We sought, among 15 crystals that contain nitrogen, a crystal with a density of 7.071 g/cm³ to within 0.200 g/cm³. Candidates were calculated one after another with r2SCAN+rVV10 using VASP.

The mean atomic mass of each candidate is already known and is listed below.

| candidate | mean atomic mass (u) |
|---|---|
| Ti3NO2 (P-3m1) | 31.6 |
| WMo3N2 (Imm2) | 83.3 |
| YScN2 (R3m) | 40.5 |
| ScN (zinc blende) | 29.5 |
| Ga3B3SbN5 (P3m1) | 36.1 |
| ScAlIn2N4 (Cm) | 44.7 |
| HgSiBiN (P3m1) | 112.9 |
| B3SbN2 (R32) | 30.4 |
| HgSiAsN (P3m1) | 79.4 |
| Y3Sc2In3N8 (Cm) | 50.8 |
| YSc2AlN4 (P2/m) | 32.7 |
| GaP2N3 (Cmcm) | 28.9 |
| Sn3N4 (I-43d) | 58.9 |
| AlBAsN (Amm2) | 31.7 |
| Ga3B3P2N4 (P3m1) | 30.0 |

Earlier results establish a tendency within crystals that contain nitrogen: those with a higher mean atomic mass mostly have a higher density. The candidates were chosen with this in mind.

For Ga3B3P2N4, the first candidate, the calculation yields 4.500 g/cm³. The value lies below the target. The next candidate, Sn3N4, has a higher mean atomic mass of 58.9 u and gives 6.686 g/cm³. Since the result is too low, HgSiAsN, whose mean atomic mass is higher at 79.4 u, was calculated next, giving 7.115 g/cm³. As this value matches the target within the tolerance, the search ends with this crystal, after three runs in total.